The aim here is to find the thickness of a film with (11-20) faces for which NaBiS2 (R-3m) has a band gap of 2.281 eV, to within 0.040 eV. Calculations were carried out with GPAW at the HSE06@PBE level. Prior to these calculations, the geometries were optimised with r2SCAN. Runs are available at 4.1, 8.1, 12.2 and 16.3 Å and at no other settings.

We began at 12.2 Å, which yields 2.371 eV.

The value exceeds the target. To establish the direction of change, we ran a second calculation at 8.1 Å, which yields 2.542 eV.

The previous step increased the deviation from the target. The next setting, 16.3 Å, lies on the opposite side and gives 2.257 eV.

This meets the target within the tolerance, and the search is therefore complete.